# A target bulk modulus among crystals that contain magnesium

We now seek, among 9 crystals that contain magnesium, a crystal with a bulk modulus of 57 GPa, allowing 4 GPa. The bulk modulus is obtained with MACE-MPA-0+D3(BJ) in MACE 0.3.16 for one candidate after another.

The table below lists the volume per atom of each candidate, as known from earlier calculations.

| candidate | structure | volume per atom (Å³) |
|---|---|---|
| Mg2ZnCdO4 | R3m | 10.45 |
| Mg4HfTiSe8 | P222_1 | 23.82 |
| BaMgMnO3 | Imm2 | 14.06 |
| MgZnSe2 | P6_3mc | 24.49 |
| Mg2SiSnO6 | R3 | 10.11 |
| MgZn2CdO4 | Pm | 13.06 |
| MgCd3Se2S2 | Cmm2 | 26.32 |
| Mg4NbAlO8 | I-4 | 12.77 |
| MgIn4CdO8 | F-43m | 13.57 |

In earlier results for crystals that contain magnesium, the crystals whose volume per atom is larger mostly have a bulk modulus that is lower. This trend guides the choice. The first candidate is Mg4NbAlO8, whose bulk modulus comes out as 86 GPa. This is too high, so the next candidate should have a larger volume per atom: BaMgMnO3, with a volume per atom of 14.06 Å³. It gives 90 GPa. Against expectation, BaMgMnO3 ends up further from the target. The volume per atom is a guide, not a law, and the search continues. To bring the value down, we move to a larger volume per atom and take Mg4HfTiSe8, at 23.82 Å³. The calculation gives 56 GPa. This crystal satisfies the search, which ends here after three runs.